**Setting pressure for a target maximum zone-centre phonon frequency without LO shift in MoC (WC type)**

This entry seeks the pressure at which MoC (WC type) has a maximum zone-centre phonon frequency without LO shift of 618.7 cm⁻¹. A deviation of 1.0 cm⁻¹ is accepted. The runs use PBEsol in ABINIT. Only the settings 0, 2.5, 5 and 10 GPa are available for runs.

A first calculation at 0 GPa yields 609.3 cm⁻¹.

The opening run used the extreme setting at one end. Its value lay below the target. The remaining candidates all lie on one side of it. Of these, 5 GPa comes next. It yields 622.2 cm⁻¹.

The last two runs define a straight line. It meets the target at about 3.6 GPa. At 2.5 GPa, the nearest setting, the value is 615.8 cm⁻¹.

No available setting meets the target of 618.7 cm⁻¹. The two neighbouring settings 2.5 GPa and 5 GPa bracket it. Both results fall outside the tolerance. The nearest is 2.5 GPa, which gives 615.8 cm⁻¹. Linear interpolation puts the target near 3.6 GPa.